## Adjustment of strain along [11-20] under uniaxial stress to set the minimum direct gap of Sc3AlN4 (R-3m)

Calculations with revPBE in FLEUR MaX-R8.1 were used to find the strain along [11-20] under uniaxial stress giving Sc3AlN4 (R-3m) a minimum direct gap of 1.56 eV, within 0.01 eV. These calculations used structures relaxed previously with PBE. No runs were possible between or beyond the listed settings, which were -1.5, -1, -0.5 and 0 %.

The run at −1.5 % came first and gave 1.43 eV. With the first run already at the end of the available settings and its result too low, only one side was left to search. The run at −1 % followed and gave 1.47 eV.

From the last two runs, a linear estimate pointed to about +0.12 %. At 0 %, the nearest setting available, the result was 1.56 eV. This was close enough to 1.56 eV, and the search was closed after three runs.

Each run described above appears below, in the order in which it was made.

```json
[
  {"strain (%)": -1.5, "minimum direct gap (eV)": 1.43},
  {"strain (%)": -1, "minimum direct gap (eV)": 1.47},
  {"strain (%)": 0, "minimum direct gap (eV)": 1.56}
]
```